Crystals that contain indium: which one has the wanted minimum direct gap

We look for a minimum direct gap of 2.81 eV, within 0.10 eV, among 12 crystals that contain indium. One crystal is calculated at a time. The method is rSCAN, and the program is GPAW. The crystal structures were relaxed with PBEsol before these calculations. For every candidate, the mean atomic mass is already available. The list follows.

| candidate | mean atomic mass (u) |
|---|---|
| InAlN2 (R3m) | 42 |
| In3SbAsP (Cm) | 95 |
| Cs2InAgCl6 (Fm-3m) | 70 |
| ScGaIn2O6 (R3) | 44 |
| LuGa2InO6 (Cm) | 53 |
| InAlSb2 (P-4m2) | 96 |
| ScAl2InO6 (R3) | 31 |
| InGaZnO4 (R3m) | 45 |
| AlInAs2 (P-4m2) | 73 |
| AlGaInSb3 (Cm) | 96 |
| Ga3InP4 (P-4m2) | 56 |
| AlGaInP3 (Imm2) | 51 |

Candidates are chosen with one trend in mind. In earlier results for crystals that contain indium, those with a higher mean atomic mass mostly show a smaller minimum direct gap. The first crystal tried is In3SbAsP, with a minimum direct gap of 0.17 eV. This is too low. So a crystal with a lower mean atomic mass is next: InAlN2, with 42 u. It gives 1.24 eV. The last result is too low. A lower mean atomic mass should help, so ScAl2InO6 (31 u) is calculated. It gives 4.50 eV. Result: none found. The mean atomic mass sought lies between 31 u and 42 u, judging by the search rule and the data gathered. Every candidate inside that window has already been tried. The best result belongs to InAlN2, at 1.24 eV.